Which of the 11 crystals of space group P1 reaches a Debye temperature of 321.99 K, within 9.00 K? We answer this by calculating candidates one at a time with PBEsol in the unnamed code.

Earlier calculations already give the mean nearest-neighbour distance for every candidate. These values are collected here.

| candidate | mean nearest-neighbour distance (Å) |
|---|---|
| In4Se5S | 2.5533 |
| BeCu2GeTe3Se | 2.3743 |
| ZnGa2CdCu2S6 | 2.2925 |
| TiSiGeSnO8 | 1.7188 |
| ZrTiSi2O8 | 1.7069 |
| AlGa3InBP6 | 2.2119 |
| Al2In4SbAs4P | 2.4960 |
| Na2H6SeSO10 | 1.3546 |
| AlAgSiTeSe3 | 2.3960 |
| K4Se3S3 | 2.5861 |
| Ta3VO10 | 1.8379 |

For crystals of space group P1, previous results suggest that the mean nearest-neighbour distance and the Debye temperature tend to move in opposite directions: a larger mean nearest-neighbour distance mostly means a lower Debye temperature. The search makes use of this.

For the first candidate, K4Se3S3, the result is 202.12 K. The target lies higher, so we went to a crystal with a smaller mean nearest-neighbour distance: AlGa3InBP6, at 2.2119 Å, which gives 456.67 K. Drawing a straight line through the last two results, we expect the target at a mean nearest-neighbour distance of roughly 2.4099 Å. AlAgSiTeSe3, with 2.3960 Å, is the nearest remaining candidate and gives 225.72 K. A straight line through the last two results puts the target at a mean nearest-neighbour distance of about 2.3193 Å. Of the remaining candidates, ZnGa2CdCu2S6 (2.2925 Å) comes nearest, and it gives 328.22 K. The result lies close enough to 321.99 K, which makes this crystal the one we wanted. The search ended after four runs.